The task is to find which of 12 crystals that contain hafnium has a bulk modulus of 236.4 GPa, give or take 6.0 GPa. Each candidate is calculated in turn with PET-OMAD-S, using UPET 0.3.1.

Previous calculations have established the formation energy of every candidate. These values are collected in the following table.

| candidate | structure | formation energy (eV/atom) |
|---|---|---|
| HfTi3CN | Amm2 | -1.074 |
| HfZnAu2 | Heusler | -0.468 |
| Hf3TiCN3 | P4mm | -1.724 |
| ZrHfV2Re2 | Imm2 | -0.328 |
| HfWS4 | Imma | -1.020 |
| Hf2AgN3 | R-3m | -1.305 |
| Hf3Nb2N5 | C2/m | -1.653 |
| HfTi | P4/mmm | 0.077 |
| Hf5Nb | Cm | 0.074 |
| Hf4C3N | Pm-3m | -1.308 |
| Hf3Si3N8 | P31c | -1.307 |
| Hf3TiN4 | Pm-3m | -1.927 |

Earlier results for crystals that contain hafnium show that those with a higher formation energy mostly have a lower bulk modulus. This trend guides the choice among the candidates.

1. For Hf3TiCN3, tried first, the bulk modulus is 248.4 GPa.
2. The last result lies above the target, which calls for a higher formation energy. The candidate Hf3Nb2N5, at -1.653 eV/atom, yields 252.8 GPa.
3. With Hf3Nb2N5, the value went the wrong way despite the rule of thumb. Clearly the formation energy is not the only factor, and the search continues. To bring the value down toward the target, we take Hf3Si3N8, with a higher formation energy of -1.307 eV/atom. Its result is 161.5 GPa.
4. This is too low, so the next candidate should have a lower formation energy: Hf4C3N, with -1.308 eV/atom. It gives 240.4 GPa.

With this, the target of 236.4 GPa is met within the tolerance, and the search among the crystals is over.